Search over biaxial strain in the (010) plane for a target Fermi velocity in Zn2PdRu (Pmm2)

This section determines the biaxial strain in the (010) plane at which Zn2PdRu (Pmm2) has a Fermi velocity of 3.560 ×10⁵ m/s, within 0.010 ×10⁵ m/s, using PBEsol in Elk. Structural relaxation preceded the calculations and was done with LDA. Calculations can only be run at -0.5, 0, +0.5 and +1 %.

At 0 %, the first run gives 3.706 ×10⁵ m/s. With the value above the target and only one run so far, a second run at -0.5 % is needed. It yields 3.800 ×10⁵ m/s. Drawing a straight line through the last two results puts the target near +0.78 %, so the next run is at +1 %. It gives 3.558 ×10⁵ m/s. With this, the search is complete after three runs.